We searched for the biaxial strain in the (10-10) plane at which Hf3N2 (R3m) had a volume per atom of 14.02 Å³, allowing a deviation of 0.02 Å³. All runs used CHGNet 0.3.0 in the chgnet package. We restricted ourselves to -1.6, -0.8, 0, +0.8 and +1.6 %, because no calculations could be carried out at any other setting.

The first run, at +1.6 %, gave 14.25 Å³.

At this point the value was too high. We knew that stretching a crystal usually gives it more volume, so we chose 0 % as the next setting, on the side that this pointed to. It gave 14.07 Å³.

Using a linear estimate from the last two runs, we expected the target at about -0.44 %. The run at -0.8 %, the nearest available setting, gave 13.98 Å³.

No available setting gave a value within the tolerance. The target of 14.02 Å³ was between the results for -0.8 % and 0 %, and since these two were neighbours, there was nothing left to test between them. We recorded -0.8 % as the closest, with 13.98 Å³, and noted that a straight line between the two results crossed the target at about -0.44 %.